In this exercise, the share of Sn replaced by Si is varied until the formation energy of Li2SnF6 (P321) equals -2.959 eV/atom within 0.020 eV/atom. The values are calculated with r2SCAN using the unnamed code. The search is restricted to the settings at which runs can be performed, namely 0, 33.3, 66.7 and 100 %.

Starting at 66.7 %, we obtain -3.240 eV/atom. Because the value is too low and its dependence on the setting is not yet known, a second run follows at 33.3 %. It gives -3.096 eV/atom. A linear estimate from the last two results places the target near 2 %. We therefore run at 0 %, the nearest setting available, and obtain -2.961 eV/atom. This agrees with the target within the tolerance, and the search concludes.